At which biaxial strain in the (100) plane does the volume per atom of Co3NiSi4 (P2_1) reach 11.477 Å³, within 0.030 Å³? This is determined by calculations with PBE in GPAW. No settings other than 0, +1.5, +3 and +4.5 % can be run.

A first run at 0 % gives 11.069 Å³. Because stretching a crystal usually gives it more volume, and the value obtained so far is too low, the search was moved to +3 %. This run gave 11.474 Å³. The target of 11.477 Å³ is met at +3 % (11.474 Å³). Total: two runs.